For MgPbBi2 (P4/mmm), which biaxial strain in the (001) plane gives a volume per atom of 27.435 Å³, within 0.060 Å³? We answer this with calculations in CP2K, using LDA. Only the settings -2.4, -1.2, 0, +1.2 and +2.4 % are available for calculation.

At +1.2 %, the starting point, the result is 28.063 Å³. The value so far is too high. Since stretching a crystal usually gives it more volume, the next setting to try is -1.2 %, which gives 27.429 Å³.

The result falls within the tolerance, so no further runs are needed. In all, two runs were made. If we interpolate between the runs, the value of exactly 27.435 Å³ corresponds to about -1.18 %.